### Matching a wanted electron affinity within films with (11-20) faces

We search 13 films with (11-20) faces for an electron affinity of 3.72 eV, within 0.10 eV. Each candidate is calculated in turn with PBE in CP2K. The mean nearest-neighbour distance of each candidate is known from earlier calculations. The values are listed below.

```
candidate         crystal structure                    film  mean nearest-neighbour distance (Å)
CaSiGe(11-20)                   R3m                   9.8 Å                                2.624
GaInSbP(11-20)                  R3m                   6.4 Å                                2.546
Ga2AsP(11-20)                   R3m                   5.9 Å                                2.403
Y2Te2O(11-20)                 P-6m2                   6.0 Å                                2.601
LaCuO2(11-20)                  R-3m                   5.7 Å                                1.948
ScCuS2(11-20)                  P3m1                   3.7 Å                                2.310
SnPbSeS(11-20)                  R3m                   6.4 Å                                2.675
CaTiTeO2(11-20)                P3m1                   5.5 Å                                2.118
CdZnS2(11-20)                   R3m                   6.0 Å                                2.361
Al2GaAs2P(11-20)               P3m1                   4.0 Å                                2.371
AlGaAsN(11-20)                 P3m1                   3.5 Å                                1.977
YCuO2(11-20)                   R-3m                   5.3 Å                                1.920
LaLu2AlO6(11-20)                  –  8 Å, Al at the surface                                1.960
```

The choice follows a trend seen in earlier results for films with (11-20) faces. Those with a larger mean nearest-neighbour distance mostly have a larger electron affinity. The first candidate is CaTiTeO2(11-20). Its electron affinity comes out at 3.10 eV. This is too low. So a crystal with a larger mean nearest-neighbour distance is next: ScCuS2(11-20), with a mean nearest-neighbour distance of 2.310 Å. It gives 3.70 eV. The crystal matches the target within the tolerance. The search ends.